At which biaxial strain in the (0001) plane does the mean nearest-neighbour distance of Sc4InN5 (R-3m) reach 2.2669 Å, within 0.0020 Å? We answer this with calculations using MACE-MPA-0 in MACE 0.3.16. For this question, the runs are limited to -1.6, -0.8, 0, +0.8 and +1.6 %. Other settings cannot be computed here.

The calculation at -1.6 % comes first and gives 2.2481 Å. So far the value is too low. Here some physics helps: stretching a crystal usually moves its atoms apart. Following that, we try -0.8 % and get 2.2576 Å. If we draw a straight line through the last two results, it hits the target at about -0.02 %. We run the nearest available setting, 0 %, and get 2.2674 Å. This result is within the tolerance, and we are done after three runs.